# Crystals of space group P2/c that contain oxygen: locating a crystal by its band gap

Among 9 crystals of space group P2/c that contain oxygen, I searched for a band gap of 3.349 eV within 0.060 eV, running r2SCAN in VASP 6.6.1 for one candidate at a time. The input structures are PBEsol-relaxed. Known beforehand for each candidate is its mean atomic mass:

```
candidate,mean atomic mass (u)
Na3SbO4,31.8
ScTaO4,48.3
MnWO4,50.5
YTaO4,55.6
TaInO4,60.0
ZrTiO4,33.8
LaTaO4,64.0
MgWO4,45.4
TiSiO4,23.3
```

For crystals of space group P2/c that contain oxygen, previous results show a trend: higher mean atomic mass, mostly larger band gap. The choice of candidates follows it.

Na3SbO4 first: 2.878 eV. The result is too low. ZrTiO4, whose mean atomic mass is 33.8 u and so higher, gives 3.245 eV. Too low. Moving to a higher mean atomic mass, I ran MgWO4 (mean atomic mass 45.4 u) and got 3.721 eV. Nothing found. Going by the data collected and the rule the search follows, the window for mean atomic mass is 33.8 u to 45.4 u, and no remaining candidate sits inside it. The nearest value came from ZrTiO4: 3.245 eV.